The question here is at which biaxial strain in the (001) plane the volume per atom of Ba2ZrSi2O8 (P4bm) reaches 14.98 Å³, within 0.03 Å³. Calculations with PET-MAD-S 1.6 in UPET 0.3.1 answer it. One thing to be aware of is that the setting cannot be varied freely. Runs are possible at -3, -1.5, 0, +1.5 and +3 % and at no other values.

At 0 %, the starting point, the result is 15.32 Å³.

The current result is too high, and stretching a crystal usually gives it more volume. Putting those two together, the next setting to try was −3 %. It gave 14.96 Å³.

This result is within the tolerance, which ends the search.